**Reaching a chosen energy above the undeformed crystal in ZnGeP2 (chalcopyrite) by adjusting isotropic strain**

Calculations with PBE in the unnamed plane-wave code are used to determine the isotropic strain at which the energy above the undeformed crystal of ZnGeP2 (chalcopyrite) comes to 36 meV/atom, within a tolerance of 2 meV/atom. A run is possible at each of +0.75, +1.5, +2.25 and +3 %, and these are the only settings we can use.

A first calculation at +0.75 % returns 2 meV/atom. The result up to this point is too low. It is known that the energy rises as the crystal is deformed further, so the setting has to be shifted accordingly, and with +2.25 % the calculation gives 20 meV/atom. The last step went the right way but not far enough, so the next run is at +3 %, further on. It gives 35 meV/atom. That is within the tolerance around the target of 36 meV/atom, which brings the search to an end.